This section looks for the strain along [100] under uniaxial stress at which the volume per atom of Zr2TaN3 (I4/mmm) comes to 11.445 Å³ (to within 0.009 Å³). The calculations use PBEsol in VASP 6.6.1. The choice of settings is limited to 0, +1.5, +3 and +4.5 %, and no further values can be calculated.

At +4.5 %, the starting point, the result is 11.515 Å³. The value so far is too high. Since stretching a crystal usually gives it more volume, the next setting to try is +1.5 %, which gives 11.380 Å³. Drawing a straight line through the last two results, we expect the target at about +2.9 %. The nearest setting we can use is +3 %. It gives 11.444 Å³. The result falls within the tolerance, so no further runs are needed. In all, three runs were made.